Among 9 crystals that contain gallium, one with a minimum direct gap of 2.107 eV within 0.090 eV is searched for. Each candidate is calculated in turn with PBE using Quantum ESPRESSO. For each candidate, the formation energy from previous calculations is shown in the table below.

```
candidate,structure,formation energy (eV/atom)
Al2GaInP4,Cm,-0.4706
Al3Ga4P7,R3m,-0.5174
SrLuGaO4,I4mm,-2.6225
Ga5InN6,P3m1,-0.3285
GaCuAsCl,I2_12_12_1,-0.2695
ScZnGaO4,R3m,-2.3123
AlGaSbP,Pmm2,-0.2749
GaN,wurtzite,-0.4604
YAlGaN3,P2_1,-1.0935
```

Earlier results for crystals that contain gallium show that those with a higher formation energy mostly have a smaller minimum direct gap. This is used to guide the choice of candidates.

First, Ga5InN6 is calculated. Its minimum direct gap is 0.722 eV. This is too low, so a crystal with a lower formation energy is taken next: YAlGaN3, with -1.0935 eV/atom. It gives 2.591 eV. The result is too high. Al3Ga4P7, whose formation energy is higher at -0.5174 eV/atom, follows and gives 1.734 eV. The search is recorded as unsuccessful after three runs. The formation energy of the wanted crystal should lie between -1.0935 eV/atom and -0.5174 eV/atom, as inferred from the results and the rule that guided the search. Among the untried candidates, none has a formation energy in that range. Of the computed crystals, Al3Ga4P7 came closest, at 1.734 eV.